Among 12 crystals that contain arsenic, I looked for one with a band gap of 1.01 eV within 0.04 eV, calculating the band gap with PW91 in FLEUR for one candidate at a time. The crystal structures were relaxed beforehand with PBE. The following table lists the mean atomic mass, already known for every candidate.

```
candidate          mean atomic mass (u)
NbAs (wurtzite)                   83.91
Al5As2P3 (I-4m2)                  37.77
SrCo2AsP (P4/mmm)                 62.28
Ca2Mg4Bi3As (Cm)                  87.92
GaInAs2 (P3m1)                    83.60
In5AsP4 (I-4m2)                   77.29
AlGa3As2P2 (Amm2)                 55.99
Al3BAs2P2 (Pmm2)                  37.94
Li4AsH (I4_1/a)                   17.28
Li2CeAs2 (P-3m1)                  60.77
BePbAs2 (R3m)                     91.51
Al2In2SbAs2P (Pm)                 73.27
```

Earlier results for crystals that contain arsenic show that those with a higher mean atomic mass mostly have a smaller band gap. I used this trend to guide the choice of candidates. I began with GaInAs2 and found a band gap of 0.00 eV. Since the result is below the target, the next candidate was Al5As2P3, with a lower mean atomic mass of 37.77 u. This gave 1.48 eV. A straight line through the last two results puts the target at a mean atomic mass of about 52.32 u. Of the remaining candidates, AlGa3As2P2 comes closest, at 55.99 u, and it gave 0.98 eV. This matches the target of 1.01 eV within the tolerance, so the search ended here after three runs.